## Identifying, among crystals of space group R-3, a crystal with the required band gap

Calculations with the unnamed plane-wave code, using PBEsol, are performed candidate by candidate in order to find which of 14 crystals of space group R-3 has a band gap of 1.2 eV, within 0.2 eV.

The volume per atom of every candidate is already known from previous calculations. The values are as follows.

| candidate | volume per atom (Å³) |
|---|---|
| MgSnO3 | 11.3 |
| Mo3Se4 | 20.7 |
| TiGeO3 | 14.1 |
| RbAsF6 | 15.7 |
| Ge | 20.5 |
| Al2O3 | 9.0 |
| Sc6TeO12 | 11.2 |
| MnZnF6 | 11.9 |
| Br | 32.1 |
| Ni6CuS16 | 14.8 |
| MnNiO3 | 9.0 |
| Si | 17.7 |
| CaSnS3 | 23.5 |
| CaMnF6 | 14.6 |

Among crystals of space group R-3, a larger volume per atom has generally gone together with a smaller band gap in earlier results. The search makes use of this. We begin with Al2O3, which gives 5.8 eV. This is too high, so a crystal with a larger volume per atom is taken next: Mo3Se4, whose volume per atom is 20.7 Å³. It gives 0.0 eV. On a linear estimate from the last two results, the target corresponds to a volume per atom of roughly 18.3 Å³. The closest remaining candidate is Si, at 17.7 Å³, which yields 0.0 eV. The next candidate, TiGeO3, has a smaller volume per atom, namely 14.1 Å³, since the last result was too low. Its value is 1.1 eV. The result agrees with the target of 1.2 eV to within the tolerance, so this crystal is the one required.